# The transverse speed of sound of crystals that contain iodine and the search for a specified value

Which of 9 crystals that contain iodine has a transverse speed of sound of 1.19 km/s, to within 0.01 km/s? To answer this, candidates are calculated one after another with optB88-vdW in CP2K. The mean atomic mass of each candidate is already known and is listed below.

```
candidate  structure  mean atomic mass (u)
CsSnICl2      P4/mmm                    90
CsRbICl         P4mm                    95
Rb4IBr3        Pm-3m                    89
Cs2PtI6        Fm-3m                   136
Rb4I3Br        Pm-3m                   100
CsGeI2Br        Pmmm                   108
Cs2SnI6        Fm-3m                   127
CsSnI2Cl      P4/mmm                   108
Cs2HfI6        Fm-3m                   134
```

In earlier results for crystals that contain iodine, the crystals with a higher mean atomic mass mostly have a lower transverse speed of sound. The search makes use of this. The search begins with CsSnICl2, which gives 1.55 km/s. The value is above the target. A higher mean atomic mass is therefore sought, and Cs2HfI6 (134 u) is calculated next, giving 1.19 km/s. Accordingly, this is the crystal sought, and the search is concluded.